Picking a crystal by its minimum direct gap from crystals that contain gallium

Which of 13 crystals that contain gallium has a minimum direct gap of 3.143 eV, within 0.100 eV? We calculate the minimum direct gap for one candidate at a time, with PBE+D3(BJ) in CP2K 2026.2. Before these calculations, the structures had been relaxed with a different method, PBEsol.

This table lists the known mean atomic mass of each candidate.

| candidate | mean atomic mass (u) |
|---|---|
| AlGa3In2N6 (P31m) | 45.8 |
| Ga3AsP2 (Cm) | 57.7 |
| GaBTeO2 (Cc) | 48.0 |
| AlGaInN3 (P3m1) | 42.3 |
| GaInO3 (R-3) | 46.5 |
| AlGaO3 (R3c) | 28.9 |
| Al3GaIn2N6 (Cm) | 38.7 |
| GaAsO4 (P3_121) | 34.8 |
| GaInN2 (R3m) | 53.1 |
| GaInN2 (R-3m) | 53.1 |
| Al2Ga2Bi2Se9 (Pbam) | 88.1 |
| AlGaInP3 (Imm2) | 50.7 |
| AlGa2Sb3 (P3m1) | 88.6 |

Earlier results show a rule for crystals that contain gallium: if the mean atomic mass is higher, the minimum direct gap is mostly smaller. The choice follows this rule.

The calculation for GaInN2 (R-3m), the first candidate, gives 0.619 eV.

Since the value is too low, the next candidate has a lower mean atomic mass: AlGaO3 with 28.9 u, giving 3.986 eV.

A linear estimate from the last two results points to a mean atomic mass near 35.0 u. The closest remaining candidate is GaAsO4, at 34.8 u, which gives 3.183 eV.

This is the crystal we were looking for.